### Finding the biaxial strain in the (0001) plane that gives GaN (wurtzite) a chosen minimum direct gap

For GaN (wurtzite), which biaxial strain in the (0001) plane gives a minimum direct gap of 2.07 eV? Within 0.02 eV is close enough. Calculations with LDA+SOC in GPAW will tell. The calculations used structures already relaxed with a different method, PBEsol. Bear in mind that the runs are limited to 0, +0.8, +1.6 and +2.4 %.

The first run is at +0.8 %. It gives 2.01 eV. That is too low. A second point is needed to see the trend. At +1.6 % the value is 1.89 eV. Wrong direction. The next run is at 0 %, on the other side, and gives 2.08 eV. That is close enough to 2.07 eV. The search stops after three runs. Between the runs, interpolation gives about +0.114 % for exactly 2.07 eV.